Search for the strain along [1-100] under uniaxial stress that brings the uniaxial stress of Re (hcp) to -2.775 GPa, within 0.600 GPa. The values are calculated with PET-OMat-S in UPET. Runs can be made only at -1.6, -0.8, +0.8 and +1.6 %. Settings in between cannot be run.

At +0.8 %, the first run gives 2.941 GPa. Because more stretching needs more tensile stress and the current value is too high, the next setting to try is -0.8 %. This yields -2.978 GPa. The result is close enough to the target -2.775 GPa. No further run is needed.